The biaxial strain in the (100) plane at which the in-plane stress of TiSiO4 (I4_1md) equals 7.837 GPa within 0.900 GPa is sought. Calculations are carried out with rigid-ion Morse in LAMMPS. Runs are possible at the following settings only: -1.5, -0.75, +0.75 and +1.5 %.

The initial setting is +0.75 %, for which the calculation gives 4.096 GPa. The value obtained so far is too low. Since more stretching needs more tensile stress, the next run is made with +1.5 %, which gives 7.902 GPa. The search therefore ends, the target of 7.837 GPa having been reached within the tolerance after two runs.